## Finding the pressure at which Zn2AsI (P-6m2) reaches a wanted Fermi velocity

Question: for which pressure is the Fermi velocity of Zn2AsI (P-6m2) equal to 6.09 ×10⁵ m/s, within 0.03 ×10⁵ m/s? I settle it with calculations at the PBEsol level in VASP. For the calculations, I am limited to 0, 0.5, 1 and 2 GPa.

Starting at 0 GPa, I get 5.90 ×10⁵ m/s.

Starting from the extreme setting gave a value that is too low, so I move inward to 0.5 GPa. The result is 5.97 ×10⁵ m/s.

I draw a straight line through the last two results. It meets the target near 1.36 GPa, so I run at 1 GPa, the closest setting, and get 6.04 ×10⁵ m/s.

The last step went the right way but not far enough, so I go on to 2 GPa. It gives 6.18 ×10⁵ m/s.

Since 1 GPa and 2 GPa are adjacent settings whose results straddle the target of 6.09 ×10⁵ m/s, and both fall outside the tolerance, no setting succeeds. I report 1 GPa as the closest, with 6.04 ×10⁵ m/s, and an interpolated estimate of about 1.36 GPa.